Among 12 crystals that contain arsenic, which one has a maximum zone-centre phonon frequency without LO shift of 309.13 cm⁻¹ to within 8.00 cm⁻¹? I find out by calculating candidates one by one with SevenNet-l3i5, in SevenNet. The table below gives the known mean atomic mass of all candidates.

| candidate | structure | mean atomic mass (u) |
|---|---|---|
| Al3Ga3SbAs5 | P3m1 | 65.54 |
| Al3SbAsP | P3m1 | 51.43 |
| Ga3SbAs2 | P3m1 | 80.13 |
| GaIn4SbAs4 | I4mm | 95.05 |
| Al2Ga3As4P | R3m | 59.38 |
| Zr3As4 | I-43d | 81.91 |
| BaPd2AsP | P4mm | 91.21 |
| CoAuAs2 | P-3m1 | 101.44 |
| KCuAs | P6_3/mmc | 59.19 |
| SrAu2As2 | P4/nmm | 126.28 |
| Mn2AgPdAs2 | P-4m2 | 79.00 |
| Al2BSb2As | P3m1 | 63.87 |

For crystals that contain arsenic, earlier results show that a lower maximum zone-centre phonon frequency without LO shift mostly comes with a higher mean atomic mass. This guides my choice among the candidates.

The first candidate is Zr3As4, and its maximum zone-centre phonon frequency without LO shift comes out as 227.68 cm⁻¹.

The result stays under the target, so the next candidate should have a lower mean atomic mass. For Al2Ga3As4P, with 59.38 u, I get 411.84 cm⁻¹.

On a straight line through the last two results the target lies at a mean atomic mass of about 71.95 u, so I go to Al3Ga3SbAs5, which comes nearest among the rest at 65.54 u. It yields 354.30 cm⁻¹.

The value exceeds the target. Next comes Mn2AgPdAs2, with a higher mean atomic mass of 79.00 u, and it gives 241.33 cm⁻¹.

The search ends without a match. From the results so far and the rule that guided the search, the wanted crystal should have a mean atomic mass between 65.54 u and 79.00 u, but none of the untried candidates falls in that range. The closest result was that of Al3Ga3SbAs5, at 354.30 cm⁻¹.